I ask at which pressure the elastic constant C12 of ZrO2 (P4_2/nmc) reaches 246.7 GPa, within 4.0 GPa, and answer it with r2SCAN calculations in VASP. The available settings are limited to 0, 5, 10, 15 and 20 GPa. No other settings can be run.

I start at 15 GPa and obtain 285.0 GPa. Too high. To find the direction I need a second point, and at 20 GPa I obtain 306.9 GPa. From the last two runs, a straight line points to about 6.3 GPa. At 5 GPa, the nearest available setting, the result is 245.2 GPa. This is within the tolerance, so I stop here.